# Selection of a candidate from crystals of four elements on the basis of maximum zone-centre phonon frequency without LO shift

This section describes a search among 14 crystals of four elements for a maximum zone-centre phonon frequency without LO shift of 805.3 cm⁻¹ (tolerance 20.0 cm⁻¹). Candidates were calculated sequentially with WC in SIESTA.

The bulk modulus of each candidate, as known from earlier calculations, is listed in the table below.

| candidate | structure | bulk modulus (GPa) |
|---|---|---|
| GaIn2SbAs2 | Imm2 | 53.89 |
| Ba2TiPbO6 | Fm-3m | 150.05 |
| Cd2PbSe2S | P-3m1 | 70.40 |
| SrGaCuP2 | I-4m2 | 72.31 |
| LiAgSnSb2 | P-4m2 | 47.75 |
| SrCaPCl | P4/mmm | 44.20 |
| SrCaAsBr | P4/mmm | 41.82 |
| Zn3Cd2Se2S3 | R3m | 60.04 |
| CaCdPF | P4/nmm | 65.75 |
| Ga3CuP2Te2 | P-4m2 | 67.41 |
| K2ZnCdBi2 | P-6m2 | 22.34 |
| BaTi2SnO6 | Amm2 | 93.66 |
| Zn4TeSe2S | Pmm2 | 62.33 |
| Sr2TiPbO6 | Fm-3m | 152.92 |

Earlier results for crystals of four elements show that those with a higher bulk modulus mostly have a higher maximum zone-centre phonon frequency without LO shift, and this trend was used to guide the choice of candidates.

The first candidate is SrCaAsBr, for which the maximum zone-centre phonon frequency without LO shift comes out at 177.5 cm⁻¹. Since the result is too low, a candidate with a higher bulk modulus was selected, namely Ba2TiPbO6 (150.05 GPa), which gives 740.0 cm⁻¹. Being below the target, this result points to a higher bulk modulus. Sr2TiPbO6, with 152.92 GPa, was therefore calculated next and gives 803.3 cm⁻¹. The search thus ends with this crystal, whose value agrees with the target of 805.3 cm⁻¹ within the tolerance.